Question: which of 14 crystals that contain oxygen has a density of 6.34 g/cm³, within 0.10 g/cm³? Density was calculated one candidate at a time with PBE in the unnamed code.

Known beforehand for each candidate is its mean atomic mass:

| candidate | mean atomic mass (u) |
|---|---|
| VMnCrAlO6 (R3) | 28 |
| MgZn2CdO4 (Amm2) | 41 |
| MgBe3O4 (P3m1) | 14 |
| BaSrO4 (P4/mmm) | 48 |
| Pb4TeSeO2 (P2/m) | 133 |
| MgZnCd4O6 (P3m1) | 53 |
| SnSiO4 (Immm) | 35 |
| NbSnPb2O6 (Pmm2) | 72 |
| MgZn2O3 (P2/m) | 34 |
| ZrTiN2O (Cc) | 37 |
| Zr3SnO8 (I-42m) | 43 |
| CaHfAl2O6 (P4/mmm) | 37 |
| Na2Sb2S3O3 (R3) | 43 |
| CdO (zinc blende) | 64 |

The choice is guided by earlier results for crystals that contain oxygen, where a higher mean atomic mass mostly came with a higher density. First candidate: NbSnPb2O6, with a density of 7.28 g/cm³. That is above target. Next is MgZnCd4O6, with a lower mean atomic mass of 53 u. Result: 5.74 g/cm³. A linear estimate through the last two runs gives about 60 u in mean atomic mass. The closest candidate not yet run is CdO, at 64 u. It gives 6.30 g/cm³. That is close enough to 6.34 g/cm³ to be within the tolerance, so this crystal is the one sought.